# Reaching a target strain normal to the plane in BaSrZr2O6 (Amm2) by adjusting the biaxial strain in the (001) plane

We want to find the biaxial strain in the (001) plane at which BaSrZr2O6 (Amm2) has a strain normal to the plane of -0.4 %, give or take 0.1 %. To find it, we run SevenNet-0 calculations in SevenNet. The available settings are limited to -1, -0.5, +0.5 and +1 %.

The first calculation is done at -1 %. It comes out at 0.8 %. Our current value is too high, and a crystal that is stretched in a plane usually gets thinner across it. The search therefore moves to -0.5 %, which gives 0.4 %. The last two runs, joined by a straight line, put the target at roughly +0.50 %. At +0.5 %, the closest setting to that, the result is -0.4 %. The result falls within the tolerance, so the search is finished after three runs.